The aim was to identify which of 8 crystals that contain oxygen had a band gap of 3.4 eV within 0.2 eV. Candidates were calculated one after the other with PBEsol in CP2K.

Values of the formation energy from earlier calculations were available for all candidates and are given below.

| candidate | structure | formation energy (eV/atom) |
|---|---|---|
| BaCaHf2O6 | Pmm2 | -3.4644 |
| LiMoO2 | R-3m | -1.9570 |
| Y2TaNbO8 | P1 | -3.2672 |
| SiGe3O8 | Imm2 | -1.8876 |
| LaInNi2O6 | R3 | -1.6488 |
| ZrGe3O8 | P2/m | -2.0400 |
| SiO2 | P4_32_12 | -2.8855 |
| Hf3Nb2O10 | I4/mmm | -3.1595 |

For crystals that contain oxygen, earlier results indicated that the band gap was mostly smaller when the formation energy was higher. The choice of candidates followed this trend. The first candidate was LaInNi2O6, with a calculated band gap of 0.0 eV. The value lay below the target, and the search moved to a lower formation energy. The candidate SiO2, with a formation energy of -2.8855 eV/atom, gave 5.4 eV. Since the value exceeded the target, the next candidate was chosen with a higher formation energy. The calculation for ZrGe3O8 (-2.0400 eV/atom) yielded 1.2 eV. The search terminated after three runs without identifying the wanted crystal. Its formation energy was constrained by the results and the guiding rule to lie between -2.8855 eV/atom and -2.0400 eV/atom, yet the untried candidates all lay outside this range. The result closest to it was 5.4 eV, obtained for SiO2.